The aim is to find which of 13 yttrium-doped crystals that contain barium has a change in volume per atom of -2.98 %, within 0.10 %. The change in volume per atom is calculated for one candidate at a time with r2SCAN in the unnamed code. For each candidate, the distance to the site's neighbours was already available from earlier calculations:

| candidate | crystal structure | defect | mean distance to neighbours (Å) |
|---|---|---|---|
| BaCaW2O8 | I-4 | Y-doped, cell of 48 atoms | 2.4343 |
| Ba3P4 | Fdd2 | Y-doped, cell of 28 atoms | 3.0965 |
| BaPd2As2 | I4/mmm | Y-doped, cell of 25 atoms | 3.3868 |
| BaBiO3 | C2/m | Y-doped, cell of 30 atoms | 2.2883 |
| BaSrHfTiO6 | F-43m | Y-doped, cell of 40 atoms | 2.7335 |
| AcBa3 | P6_3/mmc | Y-doped, cell of 24 atoms | 4.1575 |
| BaZrO3 | I4/mcm | Y-doped, cell of 40 atoms | 2.2138 |
| BaSb2O6 | P-31m | Y-doped, cell of 54 atoms | 2.4627 |
| BaMg2Zn2Si3 | P-4m2 | Y-doped, cell of 32 atoms | 3.3517 |
| Ba2Sr2RuMoO8 | Amm2 | Y-doped, cell of 42 atoms | 2.5786 |
| Ba5Ta4O15 | P-3m1 | Y-doped, cell of 24 atoms | 2.7735 |
| BaTiO3 | Amm2 | Y-doped, cell of 40 atoms | 2.7515 |
| Ba5Ga5Sn | P-6m2 | Y-doped, cell of 33 atoms | 3.4565 |

Among yttrium-doped crystals that contain barium, a larger distance to the site's neighbours has mostly come with a smaller change in volume per atom in earlier results. The search used this to decide which candidate to try.

Starting with Y-doped BaMg2Zn2Si3, the calculated change in volume per atom is -2.63 %. The result is above the target, so we choose a crystal with a larger distance to the site's neighbours, namely Y-doped Ba5Ga5Sn (3.4565 Å). It gives -2.37 %. The result for Y-doped Ba5Ga5Sn moved away from the target, against the rule of thumb, so the distance to the site's neighbours is not all that counts. The search continues. Since the value is too high, the next candidate is Y-doped AcBa3, with a larger distance to the site's neighbours of 4.1575 Å. Its result is -3.04 %. The result matches the target of -2.98 % within the tolerance, so this crystal is the one sought.